Calculations at the PBE level with Quantum ESPRESSO 7.5 were used to find the thickness of a film with (001) faces for which the electron affinity of CO2 (P4_12_12) equals 3.579 eV to within 0.010 eV. Only the settings 4.2, 7.1, 9.9 and 12.7 Å could be sampled in the calculations.

The search was started at 7.1 Å, where 3.699 eV was found. A second run at 9.9 Å was made to determine the direction, since the first value was too high. It yielded 3.574 eV. The deviation from the target of 3.579 eV is smaller than the tolerance, and the search was stopped at this point.